Finding the share of Cu replaced by Pt at which Cu (fcc) has a desired density

Using GPAW with PBEsol, we searched for the share of Cu replaced by Pt that brought the density of Cu (fcc) to 21.47 g/cm³, within a tolerance of 0.60 g/cm³. Only the settings 0, 25, 50, 75 and 100 % were available for the calculations.

The first run, at 50 %, gave 16.09 g/cm³. The first value was too low. To find the direction of change, a run at 25 % was added, yielding 12.88 g/cm³. Drawing a straight line through the last two points gave an estimate of about 92 %. The nearest available setting was 100 %, which gave 21.52 g/cm³. The result was accordingly accepted as matching the target of 21.47 g/cm³, and the search was stopped.